Which pressure brings the density of Al2AsP (R3m) to 3.07 g/cm³, within 0.01 g/cm³? PET-OMAD-S calculations in UPET are made at several settings to find out. The available settings are limited to 0, 2, 4 and 8 GPa.

The search starts at 4 GPa, which gives 3.22 g/cm³. It is known that pressure raises the density. The value so far being too high, 0 GPa was chosen next and gave 3.07 g/cm³. The target of 3.07 g/cm³ is met within the tolerance, and the search is complete.